## Selecting among crystals of space group P4/nmm by maximum zone-centre phonon frequency without LO shift

Using PBEsol in the unnamed code, we calculate the maximum zone-centre phonon frequency without LO shift of 12 crystals of space group P4/nmm one by one until a value of 584 cm⁻¹, within 10 cm⁻¹, is found. For each candidate, the volume per atom from earlier calculations is given below.

| candidate | volume per atom (Å³) |
|---|---|
| LaMnPO | 16.26 |
| TiNbN2 | 9.94 |
| YInPt2Bi | 22.88 |
| NaHgP | 21.97 |
| BaGa2 | 26.95 |
| TiTaSi | 16.21 |
| MnInGe | 16.85 |
| CaGaO | 16.07 |
| TiWN | 11.71 |
| NiRuGe | 12.83 |
| TiCuW | 14.31 |
| TaVGe | 14.91 |

The choice of candidates follows a trend from earlier results for crystals of space group P4/nmm: a larger volume per atom mostly comes with a lower maximum zone-centre phonon frequency without LO shift.

BaGa2 is calculated first and gives a maximum zone-centre phonon frequency without LO shift of 173 cm⁻¹. Since the result falls short of the target, the next candidate has a smaller volume per atom. This is TiNbN2 (9.94 Å³), which gives 581 cm⁻¹. This crystal meets the target, and no further candidates are examined.